# Finding the biaxial strain in the (10-10) plane at which Ti3TaAl2C2 (P3m1) reaches a target mean nearest-neighbour distance

At which biaxial strain in the (10-10) plane does the mean nearest-neighbour distance of Ti3TaAl2C2 (P3m1) reach 2.298 Å, within 0.001 Å? We answer this with PET-OMAD-S calculations in UPET. In this exercise, calculations are limited to -0.75, 0, +0.75 and +1.5 %.

At 0 %, the first calculation gives 2.291 Å. At this point the result is too low, and stretching a crystal usually moves its atoms apart. The search therefore continues with +1.5 %, which yields 2.297 Å. This lies within the tolerance of the target, so no further runs are needed.